Calculations with PBE+D3(BJ), performed in GPAW, are used to locate the biaxial strain in the (0001) plane at which WMoTeS3 (P3m1) has a density of 7.1 g/cm³, within 0.1 g/cm³. Within this study, a crystal can be computed at -3, -1.5, 0, +1.5 and +3 % only.

An initial run is made at 0 %, and it gives 7.4 g/cm³. It is well established that stretching a crystal usually lowers its density. As the current result was too high, the setting +1.5 % was the sensible next choice, and it returned 7.3 g/cm³.

A linear estimate from the two most recent results points to roughly +4.5 %. The closest setting that can be used is +3 %, and it yields 7.1 g/cm³. With 7.1 g/cm³ at +3 %, the target of 7.1 g/cm³ is reached, and three runs have been made in total.

For reference, all of the runs discussed so far are collected in the following table, in the sequence in which they were made.

| strain (%) | density (g/cm³) |
|---|---|
| 0 | 7.4 |
| 1.5 | 7.3 |
| 3 | 7.1 |